The biaxial strain in the (001) plane is sought at which the density of YSc2InN4 (Pmm2) comes to 5.633 g/cm³, to within 0.010 g/cm³. Runs use PBEsol with SIESTA 5.4.2. The answer is limited to the computed settings, which are 0, +0.8, +1.6 and +2.4 %.

A first calculation at 0 % yields 5.839 g/cm³. The last result is too high. As stretching a crystal usually lowers its density, the next candidate is +1.6 %, whose run gives 5.703 g/cm³. A straight line through the last two runs reaches the target at about +2.42 %. The nearest available setting, +2.4 %, gives 5.635 g/cm³. This value is close enough to 5.633 g/cm³, so no further runs are needed. Total: three runs.